**Finding the strain along [001] under uniaxial stress that gives ZrO2 (P4_2/nmc) a chosen uniaxial stress**

For ZrO2 (P4_2/nmc), the uniaxial stress depends on strain along [001] under uniaxial stress. Which value gives -10.05 GPa, within 0.90 GPa? PBEsol calculations in VASP 6.6.1 decide. Each run must use one of the listed settings. These are -3, -1.5, +1.5 and +3 %.

At +1.5 %, the first run gives 4.16 GPa. Here the result is too high. It is known that more stretching needs more tensile stress. Following this, we try -1.5 %. It yields -4.85 GPa. By a straight line through the last two points, the target lies at about -3.2 %. The run at -3 %, the nearest setting, gives -10.40 GPa. The result matches -10.05 GPa within the tolerance. We stop here.

For reference, every run is listed below in sequence.

\begin{tabular}{lr}
\hline
strain (\%) & uniaxial stress (GPa) \\
\hline
1.5 & 4.16 \\
-1.5 & -4.85 \\
-3 & -10.40 \\
\hline
\end{tabular}